To find which of 10 crystals of space group R-3m that contain oxygen reaches a band gap of 1.77 eV within 0.20 eV, the candidates are calculated one after another with VASP at the G0W0@PBE level. The geometries entering these calculations stem from an earlier relaxation with PBEsol.

The following table records the mean atomic mass, already known for every candidate.

```
candidate  mean atomic mass (u)
GaCuO2                    41.32
K2Sn2O3                   51.94
LiInO2                    38.44
CaMgO2                    24.10
LiAlO2                    16.48
ZrHfO4                    55.62
MgZnO2                    30.42
NaTlO2                    64.84
LiGaO2                    27.17
RbKSn2O3                  58.57
```

Earlier results for crystals of space group R-3m that contain oxygen point to a common trend: where the mean atomic mass is higher, the band gap is mostly smaller. This relation guided the choice of candidates.

Beginning with LiGaO2, one obtains a band gap of 6.15 eV.

Too high a result leads next to ZrHfO4, whose mean atomic mass of 55.62 u is higher, and the calculation gives 5.03 eV.

The value lies above the target, which points to a candidate whose mean atomic mass is higher. For NaTlO2, with 64.84 u, the result is 1.53 eV.

On a linear estimate from the two latest results, the target corresponds to a mean atomic mass of roughly 64.21 u, so RbKSn2O3 (58.57 u), the closest of those left, is calculated next and yields 1.63 eV.

As this result meets the target within the tolerance, this crystal is the one being looked for, and the search was complete after four runs.